Among 11 crystals of 5 elements, one with a mean nearest-neighbour distance within 0.040 Å of 2.340 Å is sought. Calculations are performed with PET-MAD-S 1.6 in UPET 0.3.1 for a single candidate at a time. For all candidates, the mean atomic mass is available in advance, as shown below.

```
candidate                mean atomic mass (u)
Ba2SrTiMoO8 (R3m)                        48.8
Ta2Nb2Al10CuAg (I4/mmm)                  61.8
Na4Ag4Te2SeS (I4mm)                      74.1
HfSiGePbO8 (P-1)                         51.2
AlInCu2SeS3 (P1)                         55.5
MgZn4Cd3Se3S5 (Cm)                       63.8
CsRbAgSbI6 (P4mm)                       120.9
Al2GaIn3As3P3 (Cm)                       65.5
ZnCd5BiAsP2 (Amm2)                       97.3
BaAg2GeSe3S (Cm)                         86.8
NaSc2AgTe3Se (P4/mmm)                    85.3
```

Since earlier results for crystals of 5 elements show a larger mean nearest-neighbour distance mostly where the mean atomic mass is higher, the candidates are chosen with this in view. The first calculation, for Al2GaIn3As3P3, gives 2.433 Å. As the result exceeds the target, the next candidate should have a lower mean atomic mass. Ta2Nb2Al10CuAg, at 61.8 u, is chosen and yields 2.709 Å. The result for Ta2Nb2Al10CuAg moved away from the target, contrary to the rule of thumb. The mean atomic mass is evidently not the only factor, and the search continues. As the result exceeds the target, the next candidate should have a lower mean atomic mass. HfSiGePbO8, at 51.2 u, is chosen and yields 1.867 Å. A linear estimate from the two latest results gives a mean atomic mass of approximately 57.2 u. Of the candidates not yet calculated, AlInCu2SeS3 lies nearest at 55.5 u, and it yields 2.322 Å. It is thus the crystal that was sought, and the search ends here.